**Tuning the density of KBiO2 (R-3m) by pressure**

Goal: find the pressure at which KBiO2 (R-3m) has a density of 7.09 g/cm³, within 0.03 g/cm³. We use r2SCAN calculations in the unnamed plane-wave code. The data set covers 0, 2.5, 5 and 7.5 GPa and no other settings.

We start at 0 GPa. This gives 6.68 g/cm³. The last value was too low. It is known that pressure raises the density. The next run therefore uses 2.5 GPa, and the result is 6.88 g/cm³.

By a straight line through the last two points, the target lies at about 5.1 GPa. Nearest setting: 5 GPa. Result: 7.07 g/cm³. That is within the tolerance. In total the search took three runs.